C-axis phonon-limited resistivity at 300 K as the selection criterion among crystals of space group P4mm

The aim was to find which of 9 crystals of space group P4mm had a c-axis phonon-limited resistivity at 300 K of 23.9 μΩ cm, within 1.0 μΩ cm. The c-axis phonon-limited resistivity at 300 K was calculated for one candidate at a time with PBEsol in the unnamed code. For reference, the candidates' Drude plasma energies from earlier calculations were as follows.

```json
[
  {"candidate": "Pt2SiGe", "Drude plasma energy (eV)": 4.570},
  {"candidate": "TiCuRuW", "Drude plasma energy (eV)": 3.652},
  {"candidate": "Ti2AlCu", "Drude plasma energy (eV)": 3.521},
  {"candidate": "TaAlCoPt", "Drude plasma energy (eV)": 4.499},
  {"candidate": "HfAlCoRh", "Drude plasma energy (eV)": 3.864},
  {"candidate": "VWSi3Ge", "Drude plasma energy (eV)": 3.340},
  {"candidate": "TiWSi2Ge2", "Drude plasma energy (eV)": 4.467},
  {"candidate": "Nb2W2CN", "Drude plasma energy (eV)": 5.044},
  {"candidate": "TaAlCoNi", "Drude plasma energy (eV)": 4.829}
]
```

The search drew on earlier results for crystals of space group P4mm, in which a higher Drude plasma energy mostly coincided with a lower c-axis phonon-limited resistivity at 300 K. The first candidate was TaAlCoPt, with a calculated c-axis phonon-limited resistivity at 300 K of 14.1 μΩ cm. Too low. A lower Drude plasma energy was sought, and HfAlCoRh, at 3.864 eV, gave 41.4 μΩ cm. From the last two points, a straight line gave about 4.271 eV for the Drude plasma energy at the target. TiWSi2Ge2, with 4.467 eV, was nearest among those left and gave 24.0 μΩ cm. It matched 23.9 μΩ cm within the tolerance, which identified it as the crystal looked for. The search took three runs.